### Search over share of S replaced by Te for a chosen band gap of GaS (single layer)

PBE calculations in GPAW are used to find the share of S replaced by Te at which GaS (single layer) has a band gap of 2.34 eV, to within 0.04 eV. Runs are limited to 0, 16.7, 66.7, 83.3 and 100 %.

At 100 % the calculation gives 1.44 eV.

The first run used a setting at one end of the available range, and its value came out too low. Only settings on one side remain, so the next run uses 83.3 %. It gives 1.57 eV.

Still short of the target. Going further, to 66.7 %, gives 1.75 eV.

The last two points put the target near 12 % on a straight line. Run at 16.7 %, the nearest available, gives 2.12 eV.

Continuing in the same direction to 0 % gives 2.34 eV.

That is near enough to 2.34 eV, so the search ends after five runs.